**Adjusting biaxial strain in the (001) plane to reach a target volume per atom in TaVRu2 (P4/mmm)**

The aim is to find the biaxial strain in the (001) plane at which the volume per atom of TaVRu2 (P4/mmm) reaches 14.51 Å³, within 0.01 Å³, using r2SCAN calculations in VASP. At present, the calculations can be carried out at -2.25, -1.5, -0.75 and 0 % only.

The search begins at 0 %, which gives 14.60 Å³. The value so far is too high. Because stretching a crystal usually gives it more volume, the next run uses −0.75 %, which gives 14.51 Å³. Being within the tolerance, this result concludes the search.